Search among crystals that contain cadmium for a chosen band gap

This section describes a search among 8 crystals that contain cadmium for a band gap of 1.106 eV, within a tolerance of 0.060 eV. Each candidate was calculated in turn with r2SCAN as implemented in GPAW. The geometries entering these calculations come from a prior relaxation with LDA. We list below the mean atomic mass of all candidates, which is known beforehand.

```
candidate,structure,mean atomic mass (u)
ScCdS2Cl,P2/m,51.39
AlCdS2Cl,P2/m,47.79
Cd2TeSe,P3m1,107.85
CdSe,zinc blende,95.69
SrCdO2,R-3m,58.01
HgCdTe2,P3m1,142.05
InCdS2Cl,P2/m,65.36
CdHgTeSe,P3m1,129.89
```

In earlier results for crystals that contain cadmium, the mean atomic mass and the band gap mostly move in opposite directions, so that a higher mean atomic mass goes with a smaller band gap. We use this to pick candidates.

The search begins with InCdS2Cl. Its band gap is 1.231 eV. The value lies above the target. A crystal with a higher mean atomic mass is therefore next: CdSe, whose mean atomic mass is 95.69 u. It gives 1.141 eV. This crystal therefore meets the requirement, and no further candidates need to be calculated.